Calculations with PET-OMat-S in UPET are used to find the pressure at which the lattice parameter c of TaSiSnC (Pmm2) equals 7.170 Å to within 0.010 Å. The search is confined to 0, 5, 10 and 20 GPa, since runs are possible at these settings only.

The first run, at 10 GPa, gives 7.207 Å. Status: the value is too high. It is known that pressure usually shortens the lattice parameters. Setting 20 GPa lies on the side this indicates, and its result is 7.147 Å. Between 10 GPa and 20 GPa there is no further setting to try, and the target of 7.170 Å sits between their results without either being close enough. The nearest value is 7.147 Å, from 20 GPa. Interpolation between the two points puts the target at about 16.2 GPa.